We look for the pressure that brings the volume per atom of Mn3Si (Pm-3n) to 11.03 Å³, to within 0.02 Å³, calculating with SevenNet-0 in SevenNet 0.13.0. Only the settings 0, 2, 4, 6 and 8 GPa were available for the calculations.

At 6 GPa, the first calculation gives 10.73 Å³. The value so far is too low. Since pressure lowers the volume per atom, the next setting should lie on the side that corrects this, so we try 2 GPa, which gives 10.92 Å³. Drawing a straight line through the last two results, we expect the target at about -0.3 GPa. The nearest setting we can use is 0 GPa. It gives 11.03 Å³. Since the result now agrees with the target within the tolerance, no further runs are needed.

To keep track of them, the runs are listed here in the same order in which they were done.

| pressure (GPa) | volume per atom (Å³) |
|---|---|
| 6 | 10.73 |
| 2 | 10.92 |
| 0 | 11.03 |